Using rev-vdW-DF2 in VASP 6.6.1, runs on SiSe2 (Ibam) are made at several values of biaxial strain in the (100) plane until the maximum zone-centre phonon frequency without LO shift comes to 474.73 cm⁻¹, within 1.00 cm⁻¹. No settings other than -1.5, 0, +1.5 and +3 % could be computed in this series.

A first calculation was made at −1.5 %. It gave 489.65 cm⁻¹. Because the first run was made at the extreme setting and its result was too high, the search can proceed in one direction only. The run at 0 % followed and gave 483.91 cm⁻¹. A straight line through the last two runs reaches the target at about +2.4 %. The nearest available setting, +3 %, gave 472.02 cm⁻¹. With the target between the values at 0 % and +3 %, the intermediate setting +1.5 % was tried. It gave 478.11 cm⁻¹. No available setting gives a result within the tolerance. The two settings on either side of the target of 474.73 cm⁻¹ are +1.5 % and +3 %, and the closer of them is +3 %, which gave 472.02 cm⁻¹. Linear interpolation between their results indicates a setting of about +2.3 %.